# Which of the crystals of space group Cm that contain carbon has the wanted density

Among 9 crystals of space group Cm that contain carbon, find one with a density of 3.595 g/cm³ to within 0.400 g/cm³. Each candidate needs its own MACE-MPA-0 calculation in MACE 0.3.16. The table below gives the known mean atomic mass of each candidate.

| candidate | mean atomic mass (u) |
|---|---|
| Si7Ge3SnC5 | 37.08 |
| Nb3Si4Ge2C5 | 42.60 |
| Si4SnC | 40.51 |
| Si4GeC3 | 27.63 |
| GeSn3C2 | 75.46 |
| Si6GeSn2C3 | 42.88 |
| Hf2Ta3C5 | 95.99 |
| Si4Ge2SnC | 48.54 |
| Hf2Ta3WC6 | 96.31 |

Earlier work on crystals of space group Cm that contain carbon helps here. In those crystals, the density mostly rises as the mean atomic mass rises. So we pick candidates accordingly.

We begin with Hf2Ta3C5. It gives 12.966 g/cm³.

That is too high. So we pick a crystal with a lower mean atomic mass: Si7Ge3SnC5, whose mean atomic mass is 37.08 u. It gives 4.156 g/cm³.

Drawing a straight line through the last two results suggests a mean atomic mass of about 33.33 u. Next is Si4GeC3, which comes nearest with 27.63 u. It returns 3.554 g/cm³.

This is the crystal we were looking for.